Matching a target maximum zone-centre phonon frequency without LO shift within a set of crystals that contain nickel

Here the aim was a maximum zone-centre phonon frequency without LO shift of 347 cm⁻¹, within 9 cm⁻¹, among 9 crystals that contain nickel. Each candidate was calculated in turn at the r2SCAN level in VASP. Earlier calculations provide the volume per atom for every candidate, as given below.

| candidate | structure | volume per atom (Å³) |
|---|---|---|
| NiN | zinc blende | 9.8 |
| NiAs2 | Pnnm | 16.2 |
| GaNi3 | Cu3Au type | 11.1 |
| YNiBi | half-Heusler | 22.4 |
| Al2NiRh | P4/mmm | 12.5 |
| HfNiSi | half-Heusler | 15.8 |
| NiGe | CsCl type | 12.7 |
| AlNi3 | Cu3Au type | 11.0 |
| LuNiP | half-Heusler | 16.5 |

For crystals that contain nickel, earlier results indicate that the maximum zone-centre phonon frequency without LO shift is mostly lower where the volume per atom is larger. This served as a guide in the search. We began with NiGe, whose maximum zone-centre phonon frequency without LO shift comes out as 140 cm⁻¹. The result falls short of the target. Moving to a smaller volume per atom, we calculated NiN (9.8 Å³) and obtained 561 cm⁻¹. Following the linear estimate of about 11.3 Å³ for the volume per atom, the next candidate was GaNi3 (11.1 Å³), which yields 288 cm⁻¹. Assuming a linear relation between the last two points, the target corresponds to a volume per atom of roughly 10.8 Å³. Among the candidates left, AlNi3 is closest at 11.0 Å³, and it yields 347 cm⁻¹. The search among crystals stopped here, with the sought crystal identified after four runs.